At which pressure does the mean nearest-neighbour distance of Li2TaSbO6 (R3) reach 1.953 Å, within 0.003 Å? We answer this with PBE calculations in Quantum ESPRESSO 7.5. Runs can be performed at 0, 3, 6, 9 and 12 GPa, but not at any intermediate setting.

At 0 GPa, the first result is 1.983 Å. The value we have is too high, and pressure usually brings the atoms closer together. This places the next run at 3 GPa, which returns 1.969 Å. A linear estimate from the last two results points to about 6.4 GPa, so we run at 6 GPa and obtain 1.954 Å. That result meets the target of 1.953 Å within the tolerance, and we stop after three runs.

Here is the full list of runs, in the same order as they were made.

```
pressure (GPa),mean nearest-neighbour distance (Å)
0,1.983
3,1.969
6,1.954
```